Selecting among crystals of space group Imm2 that contain nitrogen by their formation energy

The aim is to find, among 8 crystals of space group Imm2 that contain nitrogen, a crystal whose formation energy is -0.138 eV/atom to within 0.020 eV/atom. Candidates were calculated one after another using PBE+D4 in CP2K. For each candidate, the mean nearest-neighbour distance has already been calculated. These values are collected below.

```
candidate  mean nearest-neighbour distance (Å)
Ga3SbPN                                  2.251
In3AsN2                                  2.258
In3SbPN                                  2.448
P3N5                                     1.673
AlGa2As2N                                2.223
Ga3AsN2                                  2.041
Ga4PN3                                   1.973
Al3SbPN                                  2.207
```

For crystals of space group Imm2 that contain nitrogen, earlier results indicate that the formation energy is mostly higher where the mean nearest-neighbour distance is larger. The choice of candidates follows this tendency.

1. The search begins with In3AsN2, which gives 0.065 eV/atom.
2. To lower the result, a candidate with a smaller mean nearest-neighbour distance is needed. Ga4PN3, at 1.973 Å, gives -0.126 eV/atom.

The result falls within the tolerance, so this crystal is the one that was looked for, and the search ends after two runs.